This search looks for the biaxial strain in the (0001) plane at which the mean nearest-neighbour distance of GaIn2SbAs2 (P-3m1) hits 2.8189 Å to within 0.0010 Å, using PBE as implemented in the unnamed plane-wave code. The setup allows runs at -2.4, -1.6, -0.8 and 0 % and at nothing in between.

The first run, at -1.6 %, gives 2.8216 Å.

The current result is too high. It helps to recall that stretching a crystal usually moves its atoms apart. Following that, we moved to -2.4 %, with a result of 2.8167 Å.

We stop here with no setting that works. The results for -2.4 % and -1.6 % lie on either side of 2.8189 Å, and these two settings are next to each other, so there is nothing in between to try. Neither is within the tolerance. The closest is -2.4 %, giving 2.8167 Å, and a straight line between the two results crosses the target at about -2.04 %.